### The film height of CdMoSeO6 (single layer) as a function of biaxial strain in its plane, with a search for a target value

I look for the biaxial strain in its plane at which the film height of CdMoSeO6 (single layer) comes to 8.08 Å, within 0.02 Å, using PBEsol in Quantum ESPRESSO. My calculations cover -3, -1.5, 0, +1.5 and +3 % and nothing else.

Starting at 0 %, I get 7.85 Å. This is below the target, and one run does not show which way to move. A second run at −1.5 % gives 7.95 Å. The last two runs, joined by a straight line, point to about −3.4 %. I take −3 % as the nearest setting and obtain 8.07 Å. This is within the tolerance, so I stopped after three runs.